## Finding the right share of Ca replaced by Sr for the volume per atom of Ca (fcc)

The aim was a volume per atom of 48.36 Å³ for Ca (fcc), within 0.60 Å³, by adjusting the share of Ca replaced by Sr. All runs were PBE calculations in CP2K. We can run at 0, 25, 50, 75 and 100 %, but not at anything in between or beyond those.

Starting at 25 %, I obtained 45.21 Å³. That is below the target. To see which way the value moves, a second run was needed, and at 75 % it gave 51.67 Å³. A straight line through the last two runs reaches the target at about 49 %. The nearest available setting is 50 %, which gave 48.38 Å³. That falls within the tolerance, so no further runs were needed.